Control of the density of GaN (wurtzite) by strain along [0001] under uniaxial stress

Using Quantum ESPRESSO with PBEsol, we search for the strain along [0001] under uniaxial stress that brings the density of GaN (wurtzite) to 6.18 g/cm³ within 0.01 g/cm³. Calculations are available only at -3, -2, -1 and 0 %.

At -3 %, the result is 6.22 g/cm³. The value is too high. Since stretching a crystal usually lowers its density, the next setting is -1 %, which gives 6.15 g/cm³.

A straight line through the last two runs reaches the target at about -1.9 %. The nearest available setting, -2 %, gives 6.19 g/cm³. This meets the target of 6.18 g/cm³ within tolerance, ending the search after three runs.